This search seeks the biaxial strain in the (10-10) plane at which the mean nearest-neighbour distance of SiGe3 (R3m) equals 2.3725 Å within 0.0020 Å, computed with PET-OMAD-S in UPET. Calculations are available only at -3, -2, -1 and 0 %.

A first calculation at 0 % yields 2.4120 Å. Because stretching a crystal usually moves its atoms apart, a value that is too high points to −2 %. It gives 2.3845 Å.

Linear estimation puts the target at about −2.9 %. The nearest setting available is −3 %, giving 2.3720 Å. The result lies within tolerance, so the search stops after three runs.

The complete sequence of runs is given in the following table.

```
strain (%)  mean nearest-neighbour distance (Å)
0                                        2.4120
−2                                       2.3845
−3                                       2.3720
```